We ask at which strain along [001] under uniaxial stress the volume per atom of Zr4Co7Ge6 (Im-3m) reaches 14.44 Å³, within 0.02 Å³, and answer this with PBE calculations in VASP. It should be kept in mind that the calculations were restricted to -3, -1.5, 0, +1.5 and +3 %.

The first run, at 0 %, gives 14.40 Å³. The current value is too low, and the physics offers a clear guide here: stretching a crystal usually gives it more volume. Following this, the search turns to +3 %, where the value is 14.60 Å³. With the target between the values at 0 % and +3 %, a run at the intermediate setting +1.5 % follows. It yields 14.50 Å³. It is not possible to reach 14.44 Å³ within the tolerance with the available settings. The two neighbouring settings 0 % and +1.5 % give results on either side of it, the closer being 0 % at 14.40 Å³. Taking a straight line between them, the target would correspond to about +0.6 %.

The table below lists every run described above, in the order in which it was carried out.

| strain (%) | volume per atom (Å³) |
|---|---|
| 0 | 14.40 |
| 3 | 14.60 |
| 1.5 | 14.50 |